# Band gap screening of crystals that contain aluminium against a target value

Among 13 crystals that contain aluminium, one is sought whose band gap equals 2.0 eV to within 0.2 eV. Calculations with HSE06@PBE in GPAW 26.7.0 are made for a single candidate at a time. Each structure had already been relaxed with PBEsol, and these calculations were performed on the resulting geometries. The mean atomic mass is already known for every candidate and is listed below.

```
candidate           mean atomic mass (u)
GaAl3N4 (I-42m)                     25.8
Al2SeS (Pmn2_1)                     41.2
AlBP2 (Pmn2_1)                      24.9
Al4SbAs2P (I-4)                     51.3
YAlO3 (P6_3/mmc)                    32.8
Al2Ga2SbAs3 (C2)                    67.5
LiAlO2 (R-3m)                       16.5
Al5GaSb6 (Cm)                       77.9
AlGa2P3 (Cc)                        43.2
Al8Sb4AsP3 (R3m)                    54.4
ZnAlGaO4 (Imma)                     32.3
Al3Ga3InN7 (Cm)                     35.9
LuAl2BiO6 (P4/mmm)                  53.4
```

Earlier results for crystals that contain aluminium show that those with a higher mean atomic mass mostly have a smaller band gap, and this guides the choice of candidates. A first calculation, for GaAl3N4, returns 4.7 eV. This is too high, so a crystal with a higher mean atomic mass comes next: Al4SbAs2P, whose mean atomic mass is 51.3 u. It gives 1.7 eV. With the value below the target, a candidate with a lower mean atomic mass is needed, and AlGa2P3 (43.2 u) gives 2.3 eV. No crystal meeting the requirement was identified. The results gathered so far, together with the selection rule, indicate a mean atomic mass in the range 43.2 u to 51.3 u. There is no untried candidate in that range. Of the crystals examined, AlGa2P3 came nearest, at 2.3 eV.